# Finding a crystal with a given density among crystals of three elements

Among 13 crystals of three elements, we look for a density of 4.47 g/cm³ within 0.30 g/cm³. Candidates are run one after another with PBEsol in VASP 6.6.1.

Each candidate's mean atomic mass is known beforehand and given below.

| candidate | mean atomic mass (u) |
|---|---|
| Y2AlN3 (R3) | 41 |
| CaCuBi (half-Heusler) | 104 |
| TiPt3Si4 (Pm) | 93 |
| K2ZnH4 (I4/mmm) | 21 |
| LaBN2 (P-1) | 44 |
| Ta2NbC3 (Cmcm) | 82 |
| VNi4Si10 (R-3m) | 38 |
| Cd4Te3Se (Cm) | 114 |
| Ni6Ge2P (P-62m) | 59 |
| Ta3V7C6 (P-62m) | 61 |
| Li2ZnCl4 (spinel) | 32 |
| YOs4P12 (Im-3) | 72 |
| La2I3Br3 (P-6) | 112 |

The choice is guided by earlier results for crystals of three elements: where the mean atomic mass is higher, the density is mostly higher as well. A first run on Li2ZnCl4 yields 2.74 g/cm³. With the result too low, we turn to LaBN2, which has a higher mean atomic mass (44 u). Result: 5.95 g/cm³. A linear estimate based on the last two results gives a mean atomic mass of about 38 u. Of the remaining crystals, VNi4Si10 is closest at 38 u, and its result is 4.71 g/cm³. The search is therefore over: this crystal meets 4.47 g/cm³.